Task: find the biaxial strain in the (010) plane that gives ZnSiO3 (Imm2) a volume per atom of 8.99 Å³, within 0.02 Å³. The answer comes from PBEsol calculations done in VASP 6.6.1. The available settings are -2, -1, 0, +1 and +2 %, and no others can be run.

At 0 %, the first value is 8.77 Å³. The current result is too low, and stretching a crystal usually gives it more volume. The search therefore continues with +2 %, which gives 9.00 Å³. That lies within the tolerance around the target of 8.99 Å³. The search stops here. An interpolation between the runs puts exactly 8.99 Å³ at about +1.91 %.